The aim was to find which of 15 crystals that contain scandium had a Debye temperature of 387 K, within 20 K. The Debye temperature was calculated with PBEsol in the unnamed code, one candidate at a time.

Before the search, the volume per atom of each candidate was known from earlier calculations. The values were these.

```
candidate,structure,volume per atom (Å³)
ScTaRu2,Heusler,15.54
ScAl2,cubic Laves,17.77
Sc6Ga2O,Fm-3m,18.02
ScBiO4,I-4,26.68
YSc3O6,Pmn2_1,10.82
ScSe,NiAs type,19.86
ScH2,fluorite,8.79
Sc5GaN6,P-6m2,12.80
YSc2In2N5,C2/m,12.34
Y2Sc5InN8,P4/mmm,12.19
Sc4GaN5,Immm,10.84
Sc2Ni3S2,R-3m,14.52
Sc2TaNbO8,P2,11.53
LaScP,I4/mmm,22.57
YScSb,P4/nmm,24.74
```

Since earlier results for crystals that contain scandium had mostly paired a larger volume per atom with a lower Debye temperature, this relation was used to pick the next candidate.

The first candidate was YSc2In2N5, with a Debye temperature of 589 K. Since the value was above the target, the search moved to a larger volume per atom with ScAl2, at 17.77 Å³, which gave 618 K. With ScAl2, the result went the wrong way despite the rule of thumb, which showed that the volume per atom alone did not settle the matter. The search was continued. A result that high called for a larger volume per atom. The next candidate, YScSb, with a volume per atom of 24.74 Å³, gave 318 K. Following a straight line through the two latest results, the target lay at a volume per atom of about 23.14 Å³. LaScP, at 22.57 Å³, was the nearest of those left and gave 281 K. LaScP did not follow the expected trend. Its result lay further from the target, showing that more than the volume per atom mattered, and the search continued from there. Since the value was below the target, the search moved to a smaller volume per atom with ScSe, at 19.86 Å³, which gave 396 K. This crystal was the one sought, and no further candidates were examined.